This exercise finds the pressure giving Cs2TiCu2Se4 (P4_2/mcm) a mean nearest-neighbour distance of 2.6693 Å, within 0.0020 Å. All runs are PBEsol calculations in GPAW 26.7.0. The choice of settings is limited to 0, 0.5, 1, 1.5 and 2 GPa.

The first run, at 0 GPa, gives 2.6848 Å. The value so far is too high. Since pressure usually brings the atoms closer together, the next run uses 0.5 GPa. It gives 2.6761 Å. Fitting a straight line to the last two results puts the target near 0.89 GPa. The run at 1 GPa, the nearest setting, gives 2.6679 Å. This falls within the tolerance. The search is complete after three runs.

Below, the runs described above are listed in the order they were made.

```
pressure (GPa)  mean nearest-neighbour distance (Å)
0                                            2.6848
0.5                                          2.6761
1                                            2.6679
```